A series of PBE calculations in CP2K 2026.2 was undertaken to establish the biaxial strain in the (10-10) plane at which the volume per atom of La2Se2S (P-6m2) lies within 0.080 Å³ of 36.210 Å³. Only the settings -2.4, -1.2, 0, +1.2 and +2.4 % are open to calculation in the present work.

The initial run was made at 0 % and produced 35.415 Å³. Because stretching a crystal usually gives it more volume, a value that is too low indicates which side of the range to pursue. The run at +1.2 % was chosen on that basis and yields 35.824 Å³. A linear estimate from the last two results places the target at about +2.3 %. The run was made at +2.4 %, the closest setting available, and yielded 36.216 Å³. The tolerance is met, and the search is accordingly closed.

A summary of every run described above follows, listed in the order in which the runs were completed.

```
strain (%)	volume per atom (Å³)
0	35.415
1.2	35.824
2.4	36.216
```